Target: Young's modulus of 69 GPa, tolerance 7 GPa, among 12 crystals of space group Imm2. Young's modulus is computed per candidate, using MACE-MPA-0 in MACE 0.3.16. For each candidate, mean nearest-neighbour distance is already known from earlier calculations:

```
candidate     mean nearest-neighbour distance (Å)
AlGa6Sb7                                   2.6838
MnCd4Te5                                   2.8311
Ge2N2O                                     1.8073
NiIrRuSi6                                  2.3956
FeCoPt                                     2.5992
Ta2NbCo12Mo                                2.4930
Co2Ni2RuSi10                               2.3365
Ga2In3SbAs4                                2.6087
KLaSb                                      3.3393
Al2CoPt2                                   2.5093
SiSn                                       2.5454
BeCo2O3                                    1.7765
```

Among crystals of space group Imm2, earlier results link a larger mean nearest-neighbour distance to a lower Young's modulus in most cases. The search uses this to pick the next candidate.

The first crystal calculated is BeCo2O3, with a Young's modulus of 106 GPa.

The result is above target, so Ge2N2O, with a larger mean nearest-neighbour distance of 1.8073 Å, is next. It gives 114 GPa.

Ge2N2O goes the wrong way. Mean nearest-neighbour distance alone does not decide the outcome. Result too high. Next candidate NiIrRuSi6, mean nearest-neighbour distance 2.3956 Å, larger than before. Result 66 GPa.

Target met. This crystal ends the search after three runs.